Search over the biaxial strain in the (001) plane for NbGe2 (I4/mmm), target volume per atom 16.557 Å³, tolerance 0.040 Å³. Method r2SCAN, program unnamed. Available settings for the runs: -1.5, -0.75, 0, +0.75 and +1.5 %. No other values can be run.

At 0 % the first run gives 16.263 Å³. Value too low at this point. Because stretching a crystal usually gives it more volume, the correction points toward +1.5 %. Run at +1.5 %: 16.647 Å³. The results at 0 % and +1.5 % enclose the target. At +0.75 %, in between, the value is 16.454 Å³. Between +0.75 % and +1.5 % there is no further setting, and the target 16.557 Å³ lies between their results without either being within tolerance. Nearest result: 16.647 Å³, from +1.5 %. Estimated crossing by straight line: about +1.15 %.